To find the pressure at which TaS2 (R-3m) has a lattice parameter c of 17.370 Å (within 0.050 Å), I ran a series of rev-vdW-DF2 calculations with Quantum ESPRESSO. We can run the calculation at 0, 2, 4 and 6 GPa and at no other setting.

The search begins at 2 GPa, which gives 17.689 Å. At this point the result is too high. We know that pressure usually shortens the lattice parameters, so the search moves to 4 GPa, and that run gives 17.399 Å. That meets the target: at 4 GPa the value is 17.399 Å, after two runs in total.